This section reports on a search among 12 crystals that contain potassium for one with a density of 5.539 g/cm³, with a tolerance of 0.100 g/cm³. Each candidate is calculated in turn with MACE-MPA-0 in MACE 0.3.16. For all candidates the mean atomic mass is available in advance. The values are as follows.

| candidate | mean atomic mass (u) |
|---|---|
| KInS2 (R-3m) | 54.5 |
| KZr2AlO6 (Amm2) | 34.5 |
| K2La2Sb2O (Imm2) | 87.9 |
| KLaSb (Imm2) | 99.9 |
| K4HgP2 (R-3m) | 59.8 |
| RbKSeBr6 (P4/nmm) | 75.9 |
| KScHf2O6 (C2/m) | 53.7 |
| KTa2AgO6 (P4/mmm) | 60.5 |
| KCa4AsO3 (P-6m2) | 35.8 |
| KNaO (half-Heusler) | 26.0 |
| KLaTi2O6 (Pmm2) | 37.0 |
| K2SiO3 (Cmc2_1) | 25.7 |

For crystals that contain potassium, a higher mean atomic mass has mostly been accompanied by a higher density in earlier results. This relation is used to direct the search.

The search started from KTa2AgO6, for which the calculated density is 7.744 g/cm³.

The last result is too high, so a crystal with a lower mean atomic mass was taken next: KNaO, with a mean atomic mass of 26.0 u. It gave 2.259 g/cm³.

Joining the last two results by a straight line gives a mean atomic mass of about 46.6 u for the target. Among those left, KScHf2O6 (53.7 u) is nearest, and its result was 5.522 g/cm³.

This crystal is therefore the one sought, and the search is concluded after three runs.